# Matching of a target mean nearest-neighbour distance within a set of crystals that contain gallium

Among 13 crystals that contain gallium, the one with a mean nearest-neighbour distance of 1.89 Å, within 0.03 Å, is sought. The mean nearest-neighbour distance is calculated for one candidate at a time with PBE+D3(BJ) in VASP 6.6.1.

For all candidates, the mean atomic mass is available beforehand. The values are listed below.

```
candidate          mean atomic mass (u)
Ga4TeSe2S (P3m1)                  74.56
GaB5PN5 (Amm2)                    18.73
GaSbSe3 (Pnma)                    85.68
GaSbTe2S (R3m)                    95.75
AlGaS3 (R3c)                      38.58
Ga2Se3 (P-3m1)                    75.27
GaAs (NiAs type)                  72.32
LiGaO2 (P4mm)                     27.17
Ga2CdPbO6 (P-3m1)                 55.50
GaAlAs2 (P3m1)                    61.64
Ga6Te2Se3S (Cm)                   78.54
GaInTe2 (R3m)                    109.94
HfGa2CdO6 (P-3m1)                 52.63
```

The choice of the next candidate was guided by earlier results for crystals that contain gallium, according to which the mean nearest-neighbour distance mostly rises with the mean atomic mass. A first calculation is performed for Ga4TeSe2S and yields a mean nearest-neighbour distance of 2.47 Å. As the value exceeds the target, a candidate with a lower mean atomic mass is chosen, namely AlGaS3 (38.58 u), which yields 2.37 Å. A crystal with a lower mean atomic mass is required because the result lies above the target. GaB5PN5, with a mean atomic mass of 18.73 u, is calculated next and gives 1.50 Å. The straight line through the latest two results reaches the target near a mean atomic mass of 27.63 u. LiGaO2, whose mean atomic mass of 27.17 u is the closest of the remaining candidates, is calculated next and gives 1.90 Å. This is within the tolerance of the target, 1.89 Å, and this crystal is therefore identified as the one sought. The search ended after four runs.